This search looked for a crystal among 15 crystals of three elements whose longitudinal speed of sound was 2.996 km/s to within 0.200 km/s. Each candidate was calculated separately with MACE-MPA-0 in MACE 0.3.16. For each candidate, volume per atom was available from earlier calculations and is shown here.

```
candidate	structure	volume per atom (Å³)
CoPtMo6	Pm-3	15.24
NiIrRu2	P3m1	13.38
Sn3Pb4Te7	C2/m	34.29
Al4PN3	P-43m	12.59
TiAl3Co2	P-3m1	13.68
Pt2PbO3	Cmmm	16.01
Al2NiS4	C2/m	16.72
Zn3Te2Se	Imm2	27.65
ZrTaC2	P4/mmm	12.05
Zn2CuO3	P6_3mc	12.22
Sn4Te3S5	R3m	27.94
Zn6GeO7	C2/m	10.67
Nb2PtRu	P4/mmm	16.55
YTaMo4	F-43m	18.27
TiSi4C5	R3m	11.12
```

Earlier results for crystals of three elements showed that those with a larger volume per atom mostly had a lower longitudinal speed of sound. This guided the choice of candidates.

Starting with Al4PN3, the result was 9.104 km/s.

The value was too high. The search moved to a larger volume per atom with Sn3Pb4Te7 (34.29 Å³), which gave 2.994 km/s.

Its result lay close enough to the target of 2.996 km/s, so this was the crystal that was looked for.